GaTe (P6_3/mmc): adjusting the number of layers to set the band gap

Runs with PBE+D3(BJ) in VASP were used to locate the number of layers at which the band gap of GaTe (P6_3/mmc) equals 1.528 eV to within 0.060 eV. We can run the calculations at 1, 2, 3 and 4 layers and at no other setting.

The first run is at 3 layers and gives 0.512 eV. This falls short of the target. A second run at 4 layers is needed to see which way to move, and it gives 0.363 eV. The last change went in the wrong direction, so the next run is at 1 layer on the other side. That gives 1.523 eV. That meets the target within the tolerance, and the search ends there.